The question is which of 10 crystals that contain cadmium has a formation energy of −0.3029 eV/atom, within 0.0300 eV/atom. The formation energy is calculated with LDA in VASP, one candidate at a time. Earlier calculations provide the mean nearest-neighbour distance of all candidates, as summarized below.

| candidate | mean nearest-neighbour distance (Å) |
|---|---|
| Cd2IBr3 (P-6m2) | 2.679 |
| Cd4Te3Se (R-3m) | 2.907 |
| CdCuPF (P-6m2) | 2.237 |
| CdHgS2 (P-4m2) | 2.507 |
| CsCd4As3 (P4/mmm) | 2.824 |
| SrCdCuO3 (Imm2) | 2.043 |
| CdHgSeS (P3m1) | 2.546 |
| MgZnCd4SeS5 (Pm) | 2.424 |
| MgCdSeS (P3m1) | 2.474 |
| Cd5HgTe6 (P3m1) | 2.782 |

Within crystals that contain cadmium, those with a larger mean nearest-neighbour distance have mostly shown a higher formation energy in earlier results, and the selection follows this rule.

The first candidate is CdHgS2, with a formation energy of −0.4577 eV/atom. The value is too low, which points to a larger mean nearest-neighbour distance. The next candidate, CdHgSeS at 2.546 Å, gives −0.4066 eV/atom. Since the result falls short of the target, the next choice is Cd2IBr3, whose mean nearest-neighbour distance of 2.679 Å is larger. It yields −0.8177 eV/atom. Contrary to the rule of thumb, Cd2IBr3 takes the value further from the target, which shows that the mean nearest-neighbour distance alone does not decide it. The search goes on. The next candidate, Cd4Te3Se, has a larger mean nearest-neighbour distance of 2.907 Å, chosen because the last result was too low. Its result is −0.2894 eV/atom. With this result the crystal sought is found, and no further candidates are examined.